### Matching a wanted shear modulus across crystals that contain platinum

We search 13 crystals that contain platinum for a shear modulus of 99 GPa, allowing 3 GPa. One candidate at a time is calculated with optB88-vdW in SIESTA. Table: volume per atom for each candidate, taken from earlier calculations.

| candidate | structure | volume per atom (Å³) |
|---|---|---|
| MnPt3 | Cu3Au type | 15.24 |
| NaPt2 | cubic Laves | 18.14 |
| TaPtSe4 | P-3m1 | 23.12 |
| FeCoNiPt | Pmmm | 12.44 |
| ZnAgPt2 | Pmmm | 15.75 |
| PdPtS2 | R3m | 18.09 |
| PtS2 | CdI2 type | 19.05 |
| TiPt3 | Cu3Au type | 15.44 |
| PtSnS4 | C2/m | 21.74 |
| Pt3Pb | Cu3Au type | 17.87 |
| CoPt3 | Cu3Au type | 14.74 |
| Pt3Sn | Cu3Au type | 16.99 |
| PtSi | P4/nmm | 15.23 |

Among crystals that contain platinum, a larger volume per atom mostly goes with a lower shear modulus, as earlier results show. The search uses this to pick candidates.

1. We start with MnPt3 and obtain 81 GPa.
2. This is too low, so the next candidate has a smaller volume per atom: CoPt3, at 14.74 Å³. It gives 81 GPa.
3. Too low, so we move to a smaller volume per atom. For FeCoNiPt, with 12.44 Å³, the result is 101 GPa.

This is the crystal sought. It was found after three runs.